### A search among crystals of two elements for a given mean nearest-neighbour distance: progress report

The question is which of 16 crystals of two elements has a mean nearest-neighbour distance of 2.349 Å, within 0.050 Å. We calculate the mean nearest-neighbour distance with r2SCAN in VASP, one candidate at a time.

To guide the choice, the table gives the mean atomic mass of every candidate, which we already have.

```
candidate   structure  mean atomic mass (u)
Ti3Ge           Pm-3n                    54
Ru3Sb      Cu3Au type                   106
ZnS               R3m                    49
CaY         CsCl type                    64
MgTe         P4_2/mnm                    76
Cu3Ir           Fm-3m                    96
Ti2Nb            Cmcm                    63
SnSb           P6/mmm                   120
NbRh             Pmma                    98
ZrCd3          I4/mmm                   107
NbO2           I4_1/a                    42
NbSi             Cmcm                    60
GeO2           I4/mmm                    35
CoSb        NiAs type                    90
TeSe3            R-3c                    91
Si2Ge            Imma                    43
```

Among crystals of two elements, a higher mean atomic mass has mostly gone together with a larger mean nearest-neighbour distance in earlier results. That trend helps decide which candidate to try next.

The search begins with Cu3Ir, with a mean nearest-neighbour distance of 2.523 Å.

Too high. We therefore moved to a lower mean atomic mass and took CoSb, with 90 u. It yields 2.567 Å.

The result for CoSb moved away from the target, against the rule of thumb, so the mean atomic mass is not all that counts. Since the value is too high, we picked MgTe, which has a lower mean atomic mass of 76 u. The result is 2.779 Å.

This is a step away from the target. MgTe does not follow the rule of thumb, so the mean atomic mass cannot be the whole story. Since the value is too high, we picked ZnS, which has a lower mean atomic mass of 49 u. The result is 2.332 Å.

This crystal meets the target within the tolerance, so no further candidates were needed after four runs.